The question is this. At which biaxial strain in the (0001) plane does the volume per atom of MgZnCdS3 (P3m1) reach 23.7 Å³, within 0.1 Å³? Calculations with PBE in GPAW 26.7.0 will answer it. Runs are possible at -1.2, 0, +1.2 and +2.4 %, and at no other setting.

We begin at 0 %. The result is 23.0 Å³.

The current value is too low. We recall that stretching a crystal usually gives it more volume. This points to +2.4 % as the next setting, and the calculation gives 23.7 Å³. This lies within the tolerance of the target, so the search ends.